The task is to find a crystal with a volume per atom of 16.83 Å³, within 0.30 Å³. There are 13 crystals that contain tantalum to choose from. We calculate them one by one with MACE-MPA-0 in MACE 0.3.16. The mean atomic mass is already known for every candidate. The table lists it.

```
candidate          mean atomic mass (u)
LiTaSe3 (R3c)                      85.0
TaSi4C5 (Imm2)                     35.3
Ca2TiTaO6 (Fm-3m)                  40.5
Ti2TaNbO8 (C2/m)                   41.5
LiTaO2 (P6_3/mmc)                  55.0
HfTaSiGe (Pm)                     115.0
TaW2MoP4 (P-6m2)                   96.1
Ta2Nb2CN3 (C2/m)                   75.2
TaNbW (Amm2)                      152.6
HfTi2TaO8 (Cmm2)                   48.6
TiTa2VC4 (P2/m)                    63.6
TaSi (rock salt)                  104.5
TaVIn2O8 (Amm2)                    49.1
```

The mean atomic mass helps us here. In earlier results for crystals that contain tantalum, crystals with a higher mean atomic mass mostly also had a larger volume per atom.

The search begins with HfTi2TaO8, which gives 11.61 Å³. The result is too low. A crystal with a higher mean atomic mass should help. We choose TaW2MoP4, at 96.1 u, and get 14.48 Å³. Too low. We need a higher mean atomic mass, so we take HfTaSiGe (115.0 u). It gives 16.65 Å³. With this crystal the search is complete.